We determine the strain along [110] under uniaxial stress at which the density of SiO2 (rutile) reaches 4.371 g/cm³ within 0.006 g/cm³, using LDA calculations in SIESTA. We considered exclusively the values -3.6, -2.4, -1.2 and 0 %.

At -2.4 %, the initial calculation yields 4.412 g/cm³. Because stretching a crystal usually lowers its density, a result that is too high points to 0 % as the next setting. This run gives 4.329 g/cm³. The linear estimate from the last two runs is about -1.2 %. At -1.2 %, nearest to it, the result is 4.370 g/cm³. Agreement with the target of 4.371 g/cm³ is within the tolerance, which concludes the search after three runs.